**Screening crystals of space group P4/mmm by minimum direct gap**

Here the task is to find, among 11 crystals of space group P4/mmm, a crystal with a minimum direct gap of 1.4 eV, within 0.1 eV. The minimum direct gap is calculated in VASP with r2SCAN+rVV10, candidate by candidate. Before these calculations, the structures were relaxed with LDA.

The candidates and their known mean atomic masses are as follows.

| candidate | mean atomic mass (u) |
|---|---|
| TaInPb2O6 | 81 |
| La2YScO6 | 51 |
| Pb2SeS | 131 |
| La2ScAlO6 | 45 |
| RbNaPb2Cl6 | 74 |
| BaSrZr2O6 | 50 |
| Ba2ZrTiO6 | 51 |
| RbNaPb2I6 | 128 |
| NbInPb2O6 | 72 |
| K2TaNbO6 | 45 |
| CsPbBr2Cl | 107 |

Earlier results for crystals of space group P4/mmm show that those with a higher mean atomic mass mostly have a smaller minimum direct gap. This relation guides the choice among the candidates.

The first candidate is La2ScAlO6, whose minimum direct gap comes out as 3.4 eV. The result is too high. The next candidate therefore has a higher mean atomic mass: CsPbBr2Cl, at 107 u, which gives 1.7 eV. By a linear estimate, a mean atomic mass of about 118 u should meet the target. Among the remaining crystals, RbNaPb2I6 lies nearest with 128 u. Its result is 1.4 eV. With this result the search is complete after three runs, and this crystal is the one sought.